# Matching a wanted volume per atom for GaAs (wurtzite) by adjusting the pressure

The task is to find the pressure that puts the volume per atom of GaAs (wurtzite) at 23.256 Å³, with a tolerance of 0.040 Å³. We calculate with GFN1-xTB, using tblite. The available settings are 0, 0.5, 1 and 2 GPa. There are no runs at any other setting.

Starting point: 1 GPa, which gives 23.636 Å³. Current value: too high. The physics says that pressure lowers the volume per atom, so the next setting is 2 GPa, and it yields 23.252 Å³. That is within the tolerance, so the search stops here. Exactly 23.256 Å³ lies at about 1.990 GPa, interpolated between runs.